This record follows a search for the pressure that brings the volume per atom of NiCu3 (Cmmm) to 10.84 Å³, within 0.02 Å³. All runs used PBEsol in GPAW. Results can be looked up for the settings 0, 1.5, 3, 4.5 and 6 GPa, but not for any intermediate setting.

At 0 GPa, the first run gives 11.19 Å³. At this point the result is too high. It is known that pressure lowers the volume per atom. The search therefore continues with 1.5 GPa, and the value becomes 11.09 Å³. Right direction, not far enough. The next run is at 3 GPa, which gives 11.01 Å³. A straight line through the last two runs reaches the target at about 6.2 GPa. The nearest setting available is 6 GPa, which gives 10.84 Å³. The result lies within the tolerance, and no further runs are needed.